The question addressed here is at which share of Ga replaced by In the volume per atom of GaAlP2 (P3m1) reaches 23.42 Å³, within 0.10 Å³. It is answered by PBE calculations in VASP. Within the present scheme, calculations are possible exclusively at 0, 33.3, 66.7 and 100 %.

A first calculation at 33.3 % gives 21.67 Å³. The first result lies below the target, but the direction in which to proceed cannot be inferred from one run. At 100 %, the value is 23.49 Å³. This value meets the target of 23.42 Å³ within the tolerance, and no further run is needed. From interpolation between the calculated points, a value of exactly 23.42 Å³ corresponds to about 97.4 %.